Our question concerns Ge7Sn (R3m): which biaxial strain in the (0001) plane yields a volume per atom of 25.28 Å³ within 0.07 Å³? We proceed by running GFN1-xTB calculations in tblite 0.8.0. Since calculations could be done at -1.5, 0, +1.5 and +3 % only, the question must be answered among these values.

The search opens with a run at +3 %, which gives 26.23 Å³. Because stretching a crystal usually gives it more volume and the current value is too high, the search moves to +1.5 %. The result there is 25.73 Å³. From a straight line through the two latest points, the target should lie at roughly +0.2 %. A run at 0 %, the nearest setting to this, yields 25.26 Å³. Since this is within the tolerance of the target value, the search is complete after three runs.